### Among crystals with the zinc-blende structure, a crystal with a given minimum direct gap

Which of 10 crystals with the zinc-blende structure has a minimum direct gap of 3.515 eV, within 0.100 eV? The minimum direct gap is calculated with HSE06@PBE in GPAW for one candidate at a time. The crystal structures had been relaxed with PBEsol before these calculations. The table below lists the mean atomic mass, already known, for each candidate.

| candidate | mean atomic mass (u) |
|---|---|
| BAs | 43 |
| ZnO | 41 |
| GaN | 42 |
| MgSe | 52 |
| MgTe | 76 |
| GeC | 42 |
| CdS | 72 |
| BeO | 13 |
| ZnS | 49 |
| PbSe | 143 |

For crystals with the zinc-blende structure, earlier results indicate that the minimum direct gap is mostly smaller where the mean atomic mass is higher. The search uses this as a guide. The first candidate is GeC, and its minimum direct gap comes out as 4.571 eV. That is too high, so a crystal with a higher mean atomic mass comes next: MgSe, whose mean atomic mass is 52 u. It gives 3.550 eV. Since this is within the tolerance of the target value, this crystal is the one that was looked for, found after two runs.